**Searching films that contain oxygen for a chosen electron affinity**

Out of 11 films that contain oxygen, one with an electron affinity of 4.442 eV is sought, within 0.100 eV. Each candidate is calculated in turn with PBE in SIESTA 5.4.2. The table below gives the mean nearest-neighbour distance of every candidate, taken from earlier calculations.

```
candidate,crystal structure,film,mean nearest-neighbour distance (Å)
Ta2ZnO6(001),C2,11.7 Å,1.8788
Na2O(111),antifluorite,16.0 Å,2.4347
HfO2(001),I4_1/amd,10.6 Å,2.0740
Na2HgO2(110),I4/mmm,4.9 Å,2.1466
ZrTiO4(001),P2/c,5.1 Å,1.8961
SrCu2O3(100),Cmmm,8.0 Å,2.0121
Nb2O5(110),C2/m,3.7 Å,1.8557
Zr3Ti2O10(100),–,"9 Å, Ti at the surface",1.9802
ZrO2(100),–,"9 Å, Zr at the surface",2.0727
BaSr2CaO4(11-20),–,"8 Å, Ca at the surface",2.3684
Ta2O5(010),Cmmm,19.5 Å,1.9428
```

Previous results for films that contain oxygen suggest a link: a larger mean nearest-neighbour distance mostly comes with a smaller electron affinity. The choice of candidates follows this.

1. The first calculation, for SrCu2O3(100), gives 4.150 eV.
2. Too low. The search moves to a smaller mean nearest-neighbour distance and takes Zr3Ti2O10(100) (1.9802 Å). Its result is 4.265 eV.
3. Since the value is too low, Ta2O5(010) is chosen next for its smaller mean nearest-neighbour distance, 1.9428 Å. It gives 4.445 eV.

This is the crystal the search was aiming for.